Which of 13 crystals that contain copper has a mean nearest-neighbour distance of 2.5887 Å, within 0.0300 Å? The candidates are calculated one by one with PBE in the unnamed plane-wave code.

Prior to the search, the mean atomic mass of each candidate is known. These values are given below.

| candidate | structure | mean atomic mass (u) |
|---|---|---|
| In3CuAu2PdSn | Pm | 128.4 |
| Al2CuHgO4 | P-6m2 | 47.8 |
| Na3CuI4 | P-43m | 80.0 |
| CuPd5Sn2 | Pmm2 | 104.1 |
| AlCoCu2 | R-3m | 53.3 |
| Co3Cu5 | P-6m2 | 61.8 |
| Cu3PtSn4 | P2/m | 107.6 |
| Co9Cu | Amm2 | 59.4 |
| Al5Ni4Cu | C2/m | 43.3 |
| Al2Cu | antifluorite | 39.2 |
| HfZnCu2O4 | P-3m1 | 54.4 |
| Cd4Cu4AsP3 | P-43m | 72.6 |
| TiAlCu2 | P4/mmm | 50.5 |

Within crystals that contain copper, earlier results show a larger mean nearest-neighbour distance mostly accompanying a higher mean atomic mass, which guides the selection.

1. The first candidate is Co3Cu5, whose mean nearest-neighbour distance comes out as 2.3200 Å.
2. Since the value is too low, a candidate with a higher mean atomic mass follows, namely Cd4Cu4AsP3 with 72.6 u. The calculation gives 2.6042 Å.

This crystal is therefore the one sought, and the search ends.